Screening of crystals of space group P4/mmm by volume per atom

Among 12 crystals of space group P4/mmm, a crystal with a volume per atom of 11.98 Å³, to within 0.20 Å³, was sought. Candidates were calculated one after another with PET-OMat-S, using UPET.

The table below gives the known mean atomic mass of each candidate.

```
candidate  mean atomic mass (u)
NbRu3Si2                     75
NbAl2Ni9                     56
Al3RhIr2                     95
MgPd5P                       84
InCuPt2                     142
CsYCr2O6                     42
RbYCr2O6                     37
TiTaNb2N4                    59
BaTi2SnO6                    45
YBi2O4F                      74
GaTlAs2                     106
GaNi5P                       56
```

Earlier work on crystals of space group P4/mmm had shown a general tendency for a higher mean atomic mass to accompany a larger volume per atom, and the search followed this tendency.

Starting with YBi2O4F, the calculation gave 15.90 Å³. As the value exceeded the target, the next candidate was RbYCr2O6, whose mean atomic mass was lower at 37 u. The result was 11.57 Å³. By a linear estimate from the two latest results, the target corresponds to a mean atomic mass of about 41 u. The closest remaining candidate, CsYCr2O6 at 42 u, yielded 12.06 Å³. The search concluded with CsYCr2O6, whose value of 12.06 Å³ met the target.